### Strain along [0001] under uniaxial stress needed for TaNbCN (P3m1) to reach a target Fermi velocity

At which strain along [0001] under uniaxial stress does the Fermi velocity of TaNbCN (P3m1) come to 3.636 ×10⁵ m/s, within 0.010 ×10⁵ m/s? AM05 calculations in VASP were used to find out. The crystal structures had been relaxed with r2SCAN beforehand. The available runs covered -2.4, -1.2, 0, +1.2 and +2.4 %, and nothing in between or beyond.

At 0 %, the initial run yielded 3.758 ×10⁵ m/s. This was too high. With only one run, the direction was not yet known, so a second run was made at +1.2 %. It gave 3.694 ×10⁵ m/s. A straight-line estimate through the last two results gave roughly +2.3 %. Rounded to the nearest available setting, +2.4 %, this yielded 3.631 ×10⁵ m/s. That value lay within the tolerance, and the search was closed.